For Mg4Te3Se (P3m1), we seek the biaxial strain in the (0001) plane at which the volume per atom comes to 30.543 Å³ within 0.030 Å³, using LDA calculations in VASP. Calculations are available only at -1.5, -1, -0.5 and 0 %, so the answer must be chosen from these settings.

Starting at 0 % gives 30.608 Å³.
Because stretching a crystal usually gives it more volume, a value that is too high calls for a move to -0.5 %. That setting gives 30.449 Å³.
No available setting meets the target. The results for -0.5 % and 0 %, which are neighbouring settings, bracket 30.543 Å³, but neither lies within the tolerance. The closer is 0 %, with 30.608 Å³, and a straight line between the two results reaches 30.543 Å³ at about -0.20 %.